**Setting the volume per atom of MgHgS2 (R3m) by varying the biaxial strain in the (0001) plane**

Calculations with PBEsol in VASP are used to find the biaxial strain in the (0001) plane at which the volume per atom of MgHgS2 (R3m) equals 23.04 Å³ within 0.05 Å³. Runs are restricted to -3.6, -2.4, -1.2 and 0 %, and the search is confined to these settings.

The first run, at 0 %, gives 23.95 Å³. It is known that stretching a crystal usually gives it more volume. Because the current value is too high, the next run used −1.2 % and obtained 23.65 Å³. By a straight line through the last two runs, the target lies at about −3.6 %. Taking the nearest setting, −3.6 %, the result is 23.04 Å³. This is within the tolerance. The search is complete after three runs.